### Screening crystals of space group R3m for a prescribed mean nearest-neighbour distance

To identify which of 9 crystals of space group R3m has a mean nearest-neighbour distance of 1.566 Å within 0.050 Å, we compute the mean nearest-neighbour distance of individual candidates sequentially with rev-vdW-DF2 in CP2K.

The table below lists the previously known mean atomic mass of each candidate.

<table>
<tr><th>candidate</th><th>mean atomic mass (u)</th></tr>
<tr><td>CdGeAsP</td><td>72.7</td></tr>
<tr><td>HgZnTe2</td><td>130.3</td></tr>
<tr><td>AgCSN</td><td>41.5</td></tr>
<tr><td>Ge7Pb3</td><td>113.0</td></tr>
<tr><td>ZrHfCN</td><td>73.9</td></tr>
<tr><td>AuCSN</td><td>63.8</td></tr>
<tr><td>AlIn4Sb5</td><td>109.5</td></tr>
<tr><td>CuCSN</td><td>30.4</td></tr>
<tr><td>AlIn4P5</td><td>64.1</td></tr>
</table>

Earlier results for crystals of space group R3m show that those with a higher mean atomic mass mostly also have a larger mean nearest-neighbour distance. This tendency guides the choice of candidates. Calculation of the mean nearest-neighbour distance of AlIn4Sb5, the first candidate, gives 2.819 Å. With the result too high, CuCSN is selected for its lower mean atomic mass (30.4 u). Its calculated value is 1.481 Å. A linear estimate from the two most recent results suggests a mean atomic mass of approximately 35.4 u. The nearest remaining candidate is AgCSN, with 41.5 u, which yields 1.551 Å. This crystal is therefore the one sought, and the search ends after three runs.